**Search among crystals of space group P4mm that contain oxygen for a chosen band gap**

The aim is to find, among 13 crystals of space group P4mm that contain oxygen, a crystal whose band gap is 2.100 eV to within 0.100 eV. The band gap was computed with G0W0@LDA in ABINIT 10.8.3, one candidate at a time. We did not relax the structures again. They had already been relaxed with PBEsol. The following table gives the known mean atomic mass of each candidate.

| candidate | mean atomic mass (u) |
|---|---|
| SrHfO3 | 62.82 |
| CaZrO3 | 35.86 |
| BaTiO3 | 46.64 |
| TiPbSeO2 | 73.21 |
| TiPbSO2 | 63.83 |
| PbTiO3 | 60.61 |
| TiGeO3 | 33.70 |
| TiPbTeO2 | 82.93 |
| SnPbO3 | 74.78 |
| CaTiO3 | 27.19 |
| SrZrO3 | 45.37 |
| NaSbO2 | 44.19 |
| SrTiO3 | 36.70 |

Among crystals of space group P4mm that contain oxygen, a higher mean atomic mass mostly goes with a smaller band gap, according to earlier results. This guides which candidate to try next. A first calculation for SrZrO3 gives 5.284 eV. This is too high, so the next candidate should have a higher mean atomic mass. We chose TiPbTeO2, with a mean atomic mass of 82.93 u, which gives 1.068 eV. A straight line through the last two results puts the target at a mean atomic mass of about 73.74 u. Of the candidates left, TiPbSeO2 comes nearest (73.21 u), and it gives 1.857 eV. This is below the target, so we turned to TiPbSO2, whose mean atomic mass of 63.83 u is lower. Its result is 2.140 eV. This crystal satisfies the target of 2.100 eV, which ends the search.